Question: which of 11 crystals of three elements has a density of 13.310 g/cm³, within 0.300 g/cm³? The density is calculated with vdW-DF3-opt2 in Quantum ESPRESSO, one candidate at a time.

Known mean atomic mass for each candidate:

| candidate | structure | mean atomic mass (u) |
|---|---|---|
| ZrSeS | P1 | 67.42 |
| AlCu5Hg2 | I4/mmm | 93.24 |
| In2TeSe | Cm | 109.05 |
| TiSiC2 | Pmc2_1 | 24.99 |
| AlCoGe | P4/nmm | 52.85 |
| AlCd2Cu5 | I4/mmm | 71.19 |
| AlAgS2 | P3m1 | 49.74 |
| Ge2N2O | Cmc2_1 | 37.85 |
| AgAu2Sn | P4/mmm | 155.13 |
| GaInO3 | P6_3/mmc | 46.51 |
| Bi2Sb2O3 | R-3m | 101.35 |

For crystals of three elements, mean atomic mass and density mostly rise together: a higher mean atomic mass, a higher density. This guides which candidate comes next. The search starts with AlCd2Cu5. The result is 8.474 g/cm³. The result is below the target. In2TeSe has a higher mean atomic mass (109.05 u) and is tried next. It gives 5.507 g/cm³. The rule of thumb fails for In2TeSe. Its result lies further from the target. Other things than the mean atomic mass matter too. Search continues. Since the value is too low, we choose AgAu2Sn, which has a higher mean atomic mass of 155.13 u. The calculation yields 13.387 g/cm³. This crystal meets the target. Done.